The aim here is to find the share of Zn replaced by Ga at which Zn2TeS (R3m) has a lattice parameter c of 19.818 Å to within 0.010 Å. We address this with PBEsol in VASP. Runs are available at 0, 7.14, 12.5 and 25 % and at no other settings.

At 0 %, the starting point, the result is 19.858 Å. Because the first run was already at a limit of the range and came out too high, the remaining choices all fall on one side. 7.14 % was next in line and produced 19.790 Å. Between 0 % and 7.14 %, two neighbouring settings, the result passes through 19.818 Å, yet neither run is within the tolerance. We therefore report 7.14 % as the closest, at 19.790 Å, and note that linear interpolation gives about 4.2 %.